Which pressure brings the lattice parameter b of AuSi4 (Ccce) to 9.85 Å? We accept results within 0.01 Å. Each run is done with VASP at the PBEsol level. Only the settings 0, 2.5, 5 and 10 GPa are available for runs.

The first run, at 0 GPa, gives 10.14 Å. So far the result is too high. From physics, pressure usually shortens the lattice parameters. The next setting is chosen on the side this points to. 5 GPa gives 9.98 Å. A linear estimate from the last two points puts the target near 9.1 GPa. We run 10 GPa, the closest setting. It gives 9.86 Å. The result falls within the tolerance. The search is done, with three runs in total.